## The volume per atom of crystals of space group P-6m2 and a search for a target value

Which of 13 crystals of space group P-6m2 has a volume per atom of 19.6 Å³, within 0.7 Å³? Calculations in VASP with rev-vdW-DF2 answer this, one candidate after another. We know the mean atomic mass of each candidate in advance. The table shows these values.

<table>
<tr><th>candidate</th><th>mean atomic mass (u)</th></tr>
<tr><td>Ge3SnCl8</td><td>52</td></tr>
<tr><td>BeSiN2</td><td>16</td></tr>
<tr><td>CrWP2I2</td><td>92</td></tr>
<tr><td>RuAsBr</td><td>85</td></tr>
<tr><td>VWTe2S2</td><td>92</td></tr>
<tr><td>GeC11</td><td>17</td></tr>
<tr><td>NbMoTe2Se2</td><td>100</td></tr>
<tr><td>MoSnSe2S2</td><td>73</td></tr>
<tr><td>HfTeSe</td><td>128</td></tr>
<tr><td>NbIN</td><td>78</td></tr>
<tr><td>MoPF</td><td>49</td></tr>
<tr><td>TaMoTe2Se2</td><td>115</td></tr>
<tr><td>VMoTe2Se2</td><td>93</td></tr>
</table>

Within crystals of space group P-6m2, crystals with a higher mean atomic mass mostly show a larger volume per atom. This comes from earlier results. It guides which candidate we try.

TaMoTe2Se2 is the first candidate. It gives a volume per atom of 23.5 Å³.

The result is too high. The search moves to a lower mean atomic mass. The next candidate is CrWP2I2, at 92 u. It yields 20.0 Å³.

This value is close enough to 19.6 Å³. The search is complete after two runs.